This section finds the strain along [100] under uniaxial stress that gives Sc3CoBC3 (Cm) a transverse strain of 0.19 %, within 0.04 %. All runs used PET-OMat-S as implemented in UPET 0.3.1. Only -1.5, -0.75, +0.75 and +1.5 % are available as settings for the runs.

The run at −1.5 % gives 0.38 %. The current result is too high. Because a crystal that is stretched in one direction usually shrinks across it, the search moved to −0.75 %, which gave 0.20 %. The target was 0.19 %, and this result is within the tolerance. The search ended after two runs.